The target is an entropy at 298 K of 13.07 J/(K·mol of atoms), within 0.50 J/(K·mol of atoms), among 9 crystals of space group R3. Each candidate is calculated separately with PET-OMAD-S in UPET. The table lists the known mean atomic mass of every candidate.

```
candidate	mean atomic mass (u)
Mg2TiSnO6	31
Mg2TiSiO6	22
Sr3Ga3SiGe2H3	54
BaSr2Al3Si3H3	40
TiCd2SnO6	49
Co3PtSi4	61
Ni4Si3Ge	49
Co3PdSi4	49
Co3NiSi4	43
```

Earlier results for crystals of space group R3 show that those with a higher mean atomic mass mostly have a higher entropy at 298 K. This guides the choice.

Calculated first, Co3PtSi4 gives 24.30 J/(K·mol of atoms). The value is too high, so Mg2TiSnO6 is tried next for its lower mean atomic mass of 31 u. It gives 16.43 J/(K·mol of atoms). This is more than the target, which points toward a lower mean atomic mass. Mg2TiSiO6, with 22 u, gives 13.34 J/(K·mol of atoms). This crystal is the one looked for, found after three runs.